# Crystals of four elements: screening by Debye temperature

For 11 crystals of four elements, the Debye temperature is not yet known. The crystal that reaches 270.74 K, within 10.00 K, is located by calculating the candidates successively with PET-OMAD-S in UPET 0.3.1.

The mean atomic mass is already known for each candidate and is listed below:

| candidate | mean atomic mass (u) |
|---|---|
| ZrHfTi2S8 (C2/m) | 51.8 |
| Hf2WMoSi8 (Cmm2) | 71.8 |
| Nb2VCN2 (I4mm) | 46.1 |
| NaLaAl2As2 (Pm) | 61.0 |
| Ti3Ta3Cu2Ru4 (P-3m1) | 101.5 |
| SiGeSnPb5 (P222) | 156.9 |
| ZnAl4Ag2Pd (Amm2) | 61.9 |
| Li2TaNbSe6 (R-3) | 76.2 |
| AlGa4P4N (R3m) | 44.4 |
| Mg6Te3Se2S (Pm) | 59.9 |
| Mg2Cd2SeS3 (Cmmm) | 56.1 |

Within crystals of four elements, earlier calculations show that a lower Debye temperature mostly accompanies a higher mean atomic mass. Candidates are chosen with this in mind.

For Nb2VCN2, the first candidate, the calculation yields 687.20 K.

As the result exceeds the target, the next candidate should have a higher mean atomic mass. Ti3Ta3Cu2Ru4, with 101.5 u, gives 265.09 K.

The search thus ends with this crystal, whose value matches the target of 270.74 K within the tolerance.